The aim is to find the share of Te replaced by S at which the lattice parameter a of CdTe (zinc blende) reaches 6.63 Å, within 0.03 Å. This is determined by calculations with PBE in CP2K. Runs can be carried out at 0, 25, 50, 75 and 100 % and at no other settings.

The first setting tested was 75 %, giving 6.12 Å. Being below the target, this value calls for a second run to show which way to go. At 50 %, 6.29 Å was obtained. Since the target was approached but not reached, the setting was taken further to 25 %, where 6.46 Å was obtained. The step was too small. A run further along, at 0 %, resulted in 6.63 Å. This is within the tolerance of the target, and the search was ended after four runs.